# Looking among crystals of the CsCl type for one with a given density

The aim is to find, among 12 crystals of the CsCl type, a crystal whose density is 4.99 g/cm³ to within 0.50 g/cm³. Each candidate is calculated in turn with LDA using VASP. The mean atomic mass, known beforehand for all candidates, is given in the table below.

| candidate | mean atomic mass (u) |
|---|---|
| MgRh | 63.6 |
| HfGe | 125.6 |
| NaCl | 29.2 |
| LiMo | 51.4 |
| AgCl | 71.7 |
| InPd | 110.6 |
| AlP | 29.0 |
| KCl | 37.3 |
| TiOs | 119.0 |
| ZrRu | 96.1 |
| HfRu | 139.8 |
| AlOs | 108.6 |

For crystals of the CsCl type, earlier results show that the density is mostly higher where the mean atomic mass is higher, so the search follows that trend. KCl was calculated first and gives a density of 2.56 g/cm³. Being too low, this calls for a candidate with a mean atomic mass that is higher. MgRh, at 63.6 u, gives 7.48 g/cm³. Drawing a straight line through the two most recent results suggests a mean atomic mass near 50.3 u, so the next candidate is LiMo, with 51.4 u, which yields 6.83 g/cm³. Going by the results so far and the rule that guided the search, the crystal we want should have a mean atomic mass somewhere between 37.3 u and 51.4 u, but none of the candidates still untried falls in that range. The closest result came from LiMo, at 6.83 g/cm³, so this is where the search ends after three runs.